**Crystals of space group Cm that contain nitrogen with a desired density**

Which of 8 crystals of space group Cm that contain nitrogen has a density of 4.78 g/cm³, within 0.08 g/cm³? We calculate the density one candidate at a time with revTPSS in VASP.

Already known for all candidates is the mean atomic mass, shown below.

```
candidate	mean atomic mass (u)
Al2Ga3BN6	30
Al5InN6	28
Y2AlIn3N6	53
Y2AlGa3N6	42
Al2In3BN6	41
Ta2NbN3	83
ScGaIn2N4	50
Y2Sc3AlN6	35
```

Earlier results show that crystals of space group Cm that contain nitrogen with a higher mean atomic mass mostly have a higher density. The selection follows this trend.

1. The first candidate, Y2AlIn3N6, gives 6.83 g/cm³.
2. To lower the result, the next candidate has a lower mean atomic mass: Al2In3BN6 at 41 u, yielding 5.59 g/cm³.
3. Linear estimation suggests a mean atomic mass of about 33 u. Among those left, Y2Sc3AlN6 (35 u) is closest, with a result of 4.77 g/cm³.

This crystal meets the target of 4.78 g/cm³, ending the search after three runs.